This section records a search for the biaxial strain in the (001) plane that brings the density of Hf2CN (P4/mmm) to 13.475 g/cm³, with a tolerance of 0.040 g/cm³. All runs use revTPSS in VASP. Calculations are available only at the following settings: -2.4, -1.6, -0.8 and 0 %.

Starting at 0 %, the result is 13.362 g/cm³.

As the result to date is too low, and because stretching a crystal usually lowers its density, the search moves to -0.8 %. This gives 13.540 g/cm³. No setting meets the tolerance. The neighbouring settings -0.8 % and 0 % give results on either side of the target of 13.475 g/cm³, but neither is close enough. The nearer is -0.8 %, at 13.540 g/cm³, and linear interpolation between the two places the target at about -0.51 %.